Finding a chosen Debye temperature in one of the crystals of space group P-3m1

Goal: find among 11 crystals of space group P-3m1 one with a Debye temperature of 279 K within 10 K. Candidates are calculated one after another using PET-OMAD-S in UPET 0.3.1.

For each candidate, the volume per atom is already known from earlier calculations. The values are:

```
candidate   volume per atom (Å³)
Hf2TiN3                   10.708
BaGa2Au3                  21.707
CaBe2As2                  17.268
Y3InAg2                   23.864
LiCu2AgTe2                18.752
Sc3NiPt2                  16.696
Ba3Zn2Cd                  33.322
Al2SbAs                   20.448
Ca3Cd2Hg                  26.352
Hf4Mo2CN5                 10.913
Sn3Te2S                   28.305
```

Known trend for crystals of space group P-3m1: as volume per atom rises, Debye temperature mostly falls. The choice of candidates follows this.

Candidate 1 is CaBe2As2. The calculated Debye temperature is 439 K.

The result is above the target. Ca3Cd2Hg has a larger volume per atom (26.352 Å³) and is tried next. It gives 210 K.

A straight line through the last two results puts the target at a volume per atom of about 23.615 Å³. Y3InAg2 comes nearest among those left, at 23.864 Å³. It gives 217 K.

The result is below the target. Al2SbAs has a smaller volume per atom (20.448 Å³) and is tried next. It gives 285 K.

This is the crystal that was looked for. The search ends here.